Target: a band gap of 0.44 eV, within 0.05 eV. Candidates: 11 crystals that contain arsenic. I calculate them one by one with PBE, in CP2K. Before computing the values, I relaxed the structures with PBEsol. Each candidate with its known mean atomic mass:

| candidate | structure | mean atomic mass (u) |
|---|---|---|
| Ga5As2P3 | Imm2 | 59.14 |
| GaInSbAs | R3m | 95.31 |
| GaInAs2 | R3m | 83.60 |
| Ba2PbAs2O8 | P1 | 58.44 |
| InPt2As | Pmn2_1 | 144.98 |
| Al5Sb4As | R3m | 69.69 |
| Al2GaAs2P | P3m1 | 50.75 |
| Ca3VAs2C | P-6m2 | 47.58 |
| Ru3OsAs8 | C2/m | 91.07 |
| Ga7As3P4 | Cm | 59.77 |
| ZnCoAsBr | R3m | 69.78 |

My choice follows earlier results for crystals that contain arsenic, in which the band gap is mostly smaller where the mean atomic mass is higher. Starting with ZnCoAsBr: 0.00 eV. Below target. The next choice is Ba2PbAs2O8, with a lower mean atomic mass of 58.44 u, giving 3.48 eV. Linear estimate: the target lies near a mean atomic mass of 68.35 u. The closest remaining candidate is Al5Sb4As (69.69 u), which gives 0.43 eV. So this is the one, and I stop here.